Search among crystals of three elements for a specified Young's modulus

This memo reports a search among 12 crystals of three elements for one with a Young's modulus of 32.00 GPa, to within 7.00 GPa. Candidates are calculated one after another with SevenNet-l3i5 using SevenNet.

For each candidate, the volume per atom is already known from earlier calculations:

```
candidate,structure,volume per atom (Å³)
SiSn3O8,C2,13.39
MgScGe,P6_3/mmc,19.58
FeCoNi,P2/m,11.34
NiRuSi2,P4/mmm,12.07
Al8As3P5,Pm,21.72
NiPt2Ir2,C2/m,14.42
Fe2Te3S,Pm,19.60
GaNi5As,P4/mmm,12.34
Ta2V3C5,P-6m2,10.12
Zn3Ga2O6,R3m,11.57
LaNi2Pt3,Cmmm,17.32
CdSiSb2,I-42d,31.37
```

Among crystals of three elements, a larger volume per atom has mostly gone with a lower Young's modulus in earlier results, and the search uses this as a guide.

NiRuSi2 was calculated first and gives 144.34 GPa.

Too high. Moving to a larger volume per atom, the next candidate is Al8As3P5 (21.72 Å³), which gives 96.54 GPa.

The value is above target. A larger volume per atom should help, so CdSiSb2 (volume per atom 31.37 Å³) was run next and gives 35.15 GPa.

The crystal meets the requirement, so no further candidates are checked. Total: three runs.